Search among 15 point defects in crystals that contain sulfur for a change in volume per atom of 1.71 % (tolerance 0.20 %). Each candidate run separately, PBE+D3(BJ) in VASP 6.6.1. Earlier calculations give the following distance to the site's neighbours for the candidates.

\begin{tabular}{lrrr}
\hline
candidate & crystal structure & defect & mean distance to neighbours (Å) \\
\hline
ZrGeSeS3 & P3m1 & 16.7\% P & 2.62 \\
In4Se3S & P3m1 & Br-doped, cell of 32 atoms & 2.89 \\
W4SeS7 & P3m1 & I-doped, cell of 48 atoms & 2.79 \\
HfS2 & CdI2 type & P-doped, −1\% biaxial strain in the (0001) plane, cell of 27 atoms & 2.55 \\
ZrHfSn2Se4S4 & C2/m & 25\% N & 2.11 \\
Mo2SeS3 & R3m & Fe-doped, cell of 24 atoms & 2.33 \\
Ta2ZnS4 & P-3m1 & Ni-doped, cell of 28 atoms & 2.42 \\
ZrHf3Se3S5 & Pm & I-doped, cell of 24 atoms & 2.93 \\
Mo4Se5S3 & P3m1 & 11.1\% P & 2.44 \\
MoTeS & Cm & V-doped, cell of 27 atoms & 2.61 \\
Hf2Te2SeS & P3m1 & As-doped, cell of 24 atoms & 2.62 \\
Sn4Se7S & P3m1 & I-doped, cell of 36 atoms & 3.08 \\
W3SeS5 & Cm & Mo-doped, cell of 27 atoms & 2.43 \\
WMo3Se5S3 & P3m1 & 6.67\% As & 2.53 \\
WMo3TeS7 & P3m1 & Sc-doped, cell of 36 atoms & 2.67 \\
\hline
\end{tabular}

For point defects in crystals that contain sulfur, earlier results give a trend: where the distance to the site's neighbours is larger, the change in volume per atom is mostly larger. The choice of candidates follows this.

First candidate: Fe-doped Mo2SeS3. Change in volume per atom: −0.65 %.

To bring the result up, ZrGeSeS3 with 16.7% P is calculated next, with a larger distance to the site's neighbours of 2.62 Å. It gives −2.28 %.

Away from the target with ZrGeSeS3 with 16.7% P, contrary to what distance to the site's neighbours suggested. Continuing the search. To bring the result up, I-doped Sn4Se7S is calculated next, with a larger distance to the site's neighbours of 3.08 Å. It gives 2.34 %.

Estimate by straight line: distance to the site's neighbours ≈ 3.02 Å. Next I-doped ZrHf3Se3S5 (2.93 Å): 2.97 %.

Against the heuristic: I-doped ZrHf3Se3S5 is further from the target. Distance to the site's neighbours is not all that counts. Continuing. We were above the target. Following the rule of thumb, we tried I-doped W4SeS7, whose distance to the site's neighbours of 2.79 Å is smaller. The result was 1.61 %.

That meets the target of 1.71 %, so this crystal is the one looked for. Stopped after five runs.